Which of 13 crystals of space group P-6m2 has a volume per atom of 15.794 Å³, within 0.500 Å³? We answer this by calculating candidates one by one with PET-MAD-S 1.6+D3(BJ) in UPET 0.3.1.

We already know the mean atomic mass of every candidate, as the table below shows.

```
candidate,mean atomic mass (u)
AlGaIn2Se6,80.0
B4AsN3,20.0
Y5AlN6,46.3
BeAl2P2S,26.2
In4Se3S,91.0
MoSeS,69.0
Na2SrSnO4,39.5
MoSnS4,57.1
In2SeS,85.2
AlGaIn2S6,51.9
W2TeS3,98.6
WTeSe,130.1
GaInTeSe,97.8
```

Earlier results for crystals of space group P-6m2 show that those with a higher mean atomic mass mostly have a larger volume per atom. This guides the choice of the next candidate.

The search opens with B4AsN3, whose volume per atom is 11.905 Å³.

Since the result is too low, we move to Y5AlN6, whose mean atomic mass of 46.3 u is higher. Its result is 16.002 Å³.

The result agrees with 15.794 Å³ within the tolerance, so this is the crystal that was sought.